Using VASP with PBEsol, I determine at which thickness of a film with (100) faces the band gap of K2PtH4 (I4/mmm) is 2.46 eV, to within 0.03 eV. The set of settings I can compute is fixed to 5.7, 8.5, 11.3 and 14.2 Å, and no other setting can be checked.

Run 1 is at 8.5 Å. It gives 2.66 eV. Too high so far. Since a single point does not tell me the direction, I run at 14.2 Å as well and obtain 2.45 eV. That meets the target of 2.46 eV within the tolerance, and the search ends after two runs.